We search 15 crystals that contain calcium for a formation energy of −0.9673 eV/atom, within 0.1000 eV/atom. The calculations use PBEsol in the unnamed code. One candidate is done at a time. We start from known values. Earlier calculations give the following volume per atom for the candidates:

\begin{tabular}{lrr}
\hline
candidate & structure & volume per atom (Å³) \\
\hline
Ca2TaBiO6 & Pmm2 & 16.304 \\
Ca3MgO4 & P4/mmm & 12.661 \\
SrCa2O3 & Immm & 15.506 \\
CaCuAuSn2 & P2/c & 22.362 \\
CaPt5 & P6/mmm & 17.829 \\
CaCuAuSn2 & P2/m & 22.400 \\
Ca2ZnCdO4 & Pmm2 & 12.368 \\
CaMgSi2O6 & C2/c & 10.999 \\
CaMgSi2P4 & I-4 & 20.529 \\
CaTiAsCl & Pmm2 & 22.660 \\
CaZn5CdPd5 & P3m1 & 16.964 \\
Ca2Ge3O8 & C2/m & 11.647 \\
CaAl2Te4 & P-42m & 35.827 \\
Ca2Mn3O8 & C2/m & 11.316 \\
CaCuP & P6\_3/mmc & 17.841 \\
\hline
\end{tabular}

Earlier results for crystals that contain calcium show a trend. Those with a larger volume per atom mostly have a higher formation energy. This guides the choice. CaCuAuSn2 (P2/c) is calculated first. It gives −0.4311 eV/atom. The last result is too high. So a crystal with a smaller volume per atom is next: CaCuP, with 17.841 Å³. It gives −0.9037 eV/atom. The tolerance is met, so this is the crystal we wanted.